At which biaxial strain in the (10-10) plane does the band gap of BN (wurtzite) come to 6.870 eV, within 0.007 eV? We determine this with G0W0@PBE in ABINIT 10.8.3. A relaxation with PBEsol provides the crystal structures used here. The available settings are -3, -2, -1 and 0 %, and no others.

A first calculation at −1 % gives 6.813 eV. Since the result is too low and one run does not fix the direction, a second run follows at 0 %. It gives 6.868 eV. This lies within the tolerance of the target, so the search ends.